### On the biaxial strain in the (0001) plane required for a given mean nearest-neighbour distance of AlGa2InO6 (R3)

Calculations with SevenNet-0, performed in SevenNet 0.13.0, are used to determine the biaxial strain in the (0001) plane at which AlGa2InO6 (R3) attains a mean nearest-neighbour distance of 1.979 Å, to within 0.002 Å. The set of settings at which calculations were possible is limited to -2.4, -1.2, 0, +1.2 and +2.4 %.

Calculated at 0 %, the value is 1.954 Å. The value obtained so far is too low. Since stretching a crystal usually moves its atoms apart, the next run uses +1.2 %, which gives 1.966 Å.

A linear estimate from the last two runs places the target near +2.5 %. The closest setting that can be used is +2.4 %, and there the value is 1.979 Å. This lies within the tolerance around the target of 1.979 Å, and the search ends after three runs.